We wish to determine the biaxial strain in the (001) plane for which NiPdGe2 (P2_1/m) has a volume per atom of 14.779 Å³, allowing a tolerance of 0.010 Å³. Each trial is a calculation with PET-MAD-S 1.6, carried out in UPET 0.3.1. Only the settings -1, -0.5, 0, +0.5 and +1 % may be used for runs. Intermediate values are not accessible.

The first run, at +1 %, gives 14.906 Å³. Because stretching a crystal usually gives it more volume, a result that is too high tells us on which side of the current setting to look. The next run uses 0 % and yields 14.780 Å³. This lies within the tolerance of the target, and the search ends here after two runs.